We sought the pressure at which AlGaO3 (R32) had a lattice parameter c of 13.315 Å, within 0.008 Å, and answered the question with PBE in VASP. Calculations could be performed at 0, 2.5, 5 and 7.5 GPa, and at these settings alone.

At 0 GPa, the first calculation yielded 13.369 Å.

So far the result had been too high. It is known that pressure usually shortens the lattice parameters. The search therefore moved to 2.5 GPa, and this gave 13.311 Å.

This result met the target of 13.315 Å within the tolerance, which ended the search after two runs.

Interpolated between the runs, the setting for exactly 13.315 Å came out at about 2.33 GPa.